I search 10 crystals of space group P312 that contain oxygen for a transverse speed of sound of 2.636 km/s, within 0.020 km/s, calculating each candidate in turn with SevenNet-l3i5 in SevenNet.

The mean nearest-neighbour distance of each candidate is known from earlier calculations and is listed below.

```json
[
  {"candidate": "SrMnTeO6", "mean nearest-neighbour distance (Å)": 2.003},
  {"candidate": "GaBiTeO6", "mean nearest-neighbour distance (Å)": 2.012},
  {"candidate": "SrBiSbO6", "mean nearest-neighbour distance (Å)": 2.102},
  {"candidate": "PbSbAsO6", "mean nearest-neighbour distance (Å)": 1.978},
  {"candidate": "LaTiBiO6", "mean nearest-neighbour distance (Å)": 2.063},
  {"candidate": "Pb2Sb3AsO12", "mean nearest-neighbour distance (Å)": 2.033},
  {"candidate": "SrMnWO6", "mean nearest-neighbour distance (Å)": 2.002},
  {"candidate": "Pb2SbAs3O12", "mean nearest-neighbour distance (Å)": 1.966},
  {"candidate": "Zr3Hf3O2", "mean nearest-neighbour distance (Å)": 2.255},
  {"candidate": "LaTiAsO6", "mean nearest-neighbour distance (Å)": 1.943}
]
```

The choice follows what earlier results show for crystals of space group P312 that contain oxygen, namely that the transverse speed of sound tends to fall as the mean nearest-neighbour distance rises.

My first run is for SrMnWO6, and the result is 2.663 km/s.

That is too high, so I take a crystal with a larger mean nearest-neighbour distance next: GaBiTeO6, whose mean nearest-neighbour distance is 2.012 Å. It gives 2.848 km/s.

The rule of thumb fails for GaBiTeO6: its result is further from the target. So the mean nearest-neighbour distance does not settle it, and I keep searching. With the value above the target, we moved to LaTiBiO6, whose mean nearest-neighbour distance of 2.063 Å is larger, and found 2.631 km/s.

This meets the target: LaTiBiO6 has 2.631 km/s, found in three runs.